Strain along [1-100] under uniaxial stress as a control on the band gap of Al2O3 (R-3c)

The aim here is to find the strain along [1-100] under uniaxial stress at which Al2O3 (R-3c) attains a band gap of 8.236 eV, to within 0.020 eV. The band gap is computed with HSE06 in VASP. It should be kept in mind that the calculations were restricted to -1.5, 0, +1.5 and +3 %.

The search opens with a run at 0 %, which gives 8.153 eV. As the result is too low and the direction of change is not yet known, a second calculation at +1.5 % follows, giving 7.976 eV. The direction of that step was wrong. Trying -1.5 % on the other side instead, the result is 8.235 eV. The value falls within the tolerance, and the search stops here, having used three runs.

The following table summarizes each of the runs described above, in order of execution.

| strain (%) | band gap (eV) |
|---|---|
| 0 | 8.153 |
| 1.5 | 7.976 |
| -1.5 | 8.235 |